Locating the pressure at which W (bcc) attains a given density

Using LDA in ABINIT, we determined the pressure required for the density of W (bcc) to equal 20.329 g/cm³ within 0.020 g/cm³. Runs are available at 0, 2, 4 and 8 GPa and at no other settings.

We began at 0 GPa, which yielded 19.876 g/cm³. The value obtained so far was too low. Since pressure raises the density, the next run used 4 GPa, which gave 20.107 g/cm³. A straight line through the last two points reaches the target at about 7.8 GPa. The nearest available setting is 8 GPa, which gave 20.328 g/cm³. With this value inside the tolerance, the search was concluded.